**Finding the strain along [001] under uniaxial stress that gives MnCoB2 (Pmn2_1) the right uniaxial stress**

Calculations with PBE in VASP are used to track down the strain along [001] under uniaxial stress at which the uniaxial stress of MnCoB2 (Pmn2_1) comes to -5.199 GPa, allowing a margin of 0.900 GPa. Runs are available at -2.4, -1.2, +1.2 and +2.4 % and at no other settings.

Starting at +1.2 %, the calculation returns 4.330 GPa. So far the result is too high. Physics offers a guide here: more stretching needs more tensile stress. Following that hint, the next run uses -2.4 % and yields -9.972 GPa. On a linear estimate, the target lies at about -1.2 %. The nearest setting that can be used is -1.2 %, and it gives -4.764 GPa. That is within the tolerance, so the search ends there, after three runs.